For HgS (P3_221), we look for the biaxial strain in the (0001) plane that brings the volume per atom to 23.1 Å³, allowing a tolerance of 0.1 Å³. Each run is a calculation with PET-OMat-S+D3(BJ) in UPET. It is worth stating the constraint explicitly: the only settings available for runs are -3, -2, -1 and 0 %.

We begin at 0 % and obtain 23.7 Å³.

The value so far is too high. Since stretching a crystal usually gives it more volume, the next setting should lie on the side this indicates, and so we take -1 %, which gives 23.4 Å³.

Treating the last two runs as lying on a straight line, the target falls at about -2.0 %. At -2 %, the nearest available setting, we find 23.1 Å³.

This result is within the tolerance, so the search is finished.

The table below lists every run described above, in the order in which they were made.

```
strain (%),volume per atom (Å³)
0,23.7
-1,23.4
-2,23.1
```